Finding a crystal with the wanted volume per atom among crystals that contain strontium

The target was a volume per atom of 14.4 Å³, within 0.4 Å³, and the candidates were 9 crystals that contain strontium. I calculated them one at a time with BLYP in SIESTA 5.4.2. Each candidate's mean atomic mass was known in advance and is given here.

```
candidate           mean atomic mass (u)
SrCaCo2O4 (P4/mmm)                  38.7
Sr2HgSn (I4/mmm)                   123.6
SrHfNi2Sb2 (R3m)                   104.5
SrZrNi2Sb2 (R3m)                    90.0
Sr2TiSnO6 (P4/mmm)                  43.8
SrZrO3 (I4/mcm)                     45.4
Sr2NbSnO6 (P4/mmm)                  48.3
SrCoO2 (P4/mmm)                     44.6
SrF2 (fluorite)                     41.9
```

Among crystals that contain strontium, earlier results showed mean atomic mass and volume per atom mostly rising together: a higher mean atomic mass usually meant a larger volume per atom. This guided the choice.

The first candidate was SrCoO2, and its volume per atom came out as 13.9 Å³.

That was too low, so I took a crystal with a higher mean atomic mass next: SrZrO3, with a mean atomic mass of 45.4 u. It gave 14.6 Å³.

The result was within the tolerance, so the search among the crystals ended here after two runs.